Aim: find which of 15 films that contain indium has a surface energy of 2.11 J/m², within 0.09 J/m². The surface energy is calculated with PET-MAD-S 1.6 in UPET 0.3.1, one candidate at a time. The candidates and their mean nearest-neighbour distance, as known from earlier calculations, are as follows.

| candidate | crystal structure | film | mean nearest-neighbour distance (Å) |
|---|---|---|---|
| In2Bi(11-20) | P-6m2 | 10.9 Å | 3.1894 |
| TaInS2(11-20) | P-6m2 | 10.0 Å | 2.5298 |
| GaIn2AsP2(010) | Cc | 6.2 Å | 2.4217 |
| Y2ScInN4(11-20) | R3m | 6.7 Å | 2.1632 |
| AlInAs2(11-20) | P3m1 | 4.1 Å | 2.4501 |
| YIn2N3(10-10) | P-3m1 | 5.9 Å | 2.1543 |
| Sc5InN6(100) | C2/m | 14.3 Å | 2.1698 |
| InCuSeS(11-20) | R3m | 6.0 Å | 2.3435 |
| In2TeS(100) | Pmn2_1 | 8.5 Å | 2.5763 |
| InAlSb2(11-20) | P3m1 | 9.1 Å | 2.6928 |
| InSb2P3(11-20) | P-6m2 | 9.2 Å | 2.4950 |
| Ti2InC(11-20) | P6_3/mmc | 7.8 Å | 2.2816 |
| Ti4InSbC2(11-20) | P-6m2 | 6.4 Å | 2.2484 |
| In5SbAsP3(11-20) | R3m | 8.7 Å | 2.5792 |
| InAg3(11-20) | P-6m2 | 6.1 Å | 2.8134 |

Earlier data on films that contain indium: mean nearest-neighbour distance and surface energy mostly move in opposite directions. So a larger mean nearest-neighbour distance points to a lower surface energy. This guides the selection. Start with InAlSb2(11-20). The run gives 0.47 J/m². The last result is too low, so the search moves to a smaller mean nearest-neighbour distance. Sc5InN6(100) (2.1698 Å) gives 2.96 J/m². A straight line through the last two results puts the target at a mean nearest-neighbour distance of about 2.3483 Å. Of the candidates left, InCuSeS(11-20) comes nearest with 2.3435 Å, and it gives 0.43 J/m². A linear estimate places the target near a mean nearest-neighbour distance of 2.2282 Å. The next candidate is Ti4InSbC2(11-20) (2.2484 Å), the closest of those remaining, with a result of 2.09 J/m². It matches 2.11 J/m² within the tolerance. The search ends with this crystal.